Screening single layers that contain selenium by electron affinity

The search is for a crystal among 10 single layers that contain selenium whose electron affinity is 4.92 eV, within 0.07 eV. Candidates are calculated one at a time with r2SCAN in VASP 6.6.1.

The band gap of every candidate is known from previous calculations and is collected in the following table.

```
candidate,band gap (eV)
ZrSn3Se8,0.6
Zr3PtSeS7,1.0
ZrHf3SeS7,1.4
Hf3SnSe2S6,0.5
Sc4Te3Se3,0.8
ZrSn2Se6,0.6
SnAsSe,2.0
Sb2Se3,1.0
HfSe2,1.0
Pd2Pt2TeSe4S3,1.5
```

For single layers that contain selenium, previous results indicate that the electron affinity is mostly smaller where the band gap is larger. The search uses this to select candidates.

1. The first candidate is Sb2Se3, whose electron affinity comes out as 4.29 eV.
2. Since the value is too low, ZrSn3Se8 is chosen next for its smaller band gap of 0.6 eV. It yields 5.84 eV.
3. A linear estimate from the last two results places the target near a band gap of 0.8 eV. The closest remaining candidate is Sc4Te3Se3, at 0.8 eV, which yields 4.93 eV.

This crystal meets the target, and the search ends after three runs.